Finding the biaxial strain in the (0001) plane that gives SiGe (P-3m1) the wanted volume per atom

To find out at which biaxial strain in the (0001) plane the volume per atom of SiGe (P-3m1) equals 20.6 Å³ within 0.1 Å³, a series of PBEsol runs was made in GPAW. Keep in mind that results exist only at -2.4, -1.2, 0, +1.2 and +2.4 %.

Starting at 0 %, we get 21.4 Å³.
So far the result is too high. We know that stretching a crystal usually gives it more volume, so the search moves to -2.4 %. That run gives 20.6 Å³.
This lands within the tolerance around the target of 20.6 Å³, so no further runs are needed.